We look for the biaxial strain in the (0001) plane that brings the mean nearest-neighbour distance of CrAgS2 (R3m) to 2.3999 Å. A deviation of 0.0020 Å is allowed. The method is PET-OMat-S, in UPET. Runs are possible only at -2, -1, 0, +1 and +2 %.

The calculation at -1 % comes first. It gives 2.4073 Å. The result is too high. Recall that stretching a crystal usually moves its atoms apart. We therefore try -2 % and get 2.4000 Å. The value lies within the tolerance, so we stop.